We search 9 films that contain magnesium for one with an electron affinity of 1.346 eV to within 0.100 eV. Candidates are calculated one after another using rSCAN in VASP. Relaxation of the crystal structures had been carried out earlier, with r2SCAN. Values of the band gap are already available for all candidates from earlier calculations and are summarized in the following table.

```json
[
  {"candidate": "Mg5Te3Se2(100)", "crystal structure": "C2/m", "film": "4.6 Å", "band gap (eV)": 1.936},
  {"candidate": "Mg2Si(311)", "crystal structure": "antifluorite", "film": "11.4 Å", "band gap (eV)": 0.157},
  {"candidate": "MgHf2O5(001)", "crystal structure": "Cmcm", "film": "10.4 Å", "band gap (eV)": 4.125},
  {"candidate": "MgSe(110)", "crystal structure": "zinc blende", "film": "12.6 Å", "band gap (eV)": 3.302},
  {"candidate": "CaMg2Sb2(10-11)", "crystal structure": "P-3m1", "film": "14.2 Å", "band gap (eV)": 1.175},
  {"candidate": "Mg2Ge(110)", "crystal structure": "antifluorite", "film": "9.0 Å", "band gap (eV)": 0.537},
  {"candidate": "MgSnAs2(110)", "crystal structure": "I-42d", "film": "10.8 Å", "band gap (eV)": 1.052},
  {"candidate": "Mg3Se2S(11-20)", "crystal structure": "P3m1", "film": "6.2 Å", "band gap (eV)": 3.189},
  {"candidate": "MgO(001)", "crystal structure": "rock salt", "film": "8.4 Å", "band gap (eV)": 4.218}
]
```

Among films that contain magnesium, a larger band gap has mostly gone together with a smaller electron affinity in earlier results, and the choice of candidates is guided by this. We start with Mg2Si(311), which gives 3.625 eV. Since the result is too high, the next candidate should have a larger band gap. We choose MgSe(110), with 3.302 eV, and obtain 3.248 eV. The value exceeds the target, so we turn to a larger band gap and calculate MgO(001) (4.218 eV), which yields 1.321 eV. No further crystals need to be examined, since this one meets the target within the tolerance.